We look for the biaxial strain in the (11-20) plane that brings the band gap of InP (wurtzite) to 0.740 eV, within 0.010 eV, calculating each setting with PBE+D3 in PySCF 2.15.1. All structures used here come from a prior relaxation with PBEsol. We can only run the calculations at -3, -2, -1 and 0 %.

The first run, at 0 %, gives 0.710 eV.

The value from the first run, made at the extreme setting, is too low. With only one direction left, we take -2 % next. The result is 0.798 eV.

A linear estimate based on the last two runs gives -0.7 %. Next is -1 %, the closest available setting, with a result of 0.758 eV.

Between the neighbouring settings -1 % and 0 % lies the target of 0.740 eV, and neither result is within the tolerance. The nearest is -1 %, at 0.758 eV. Linear interpolation between the two results places the target at roughly -0.6 %.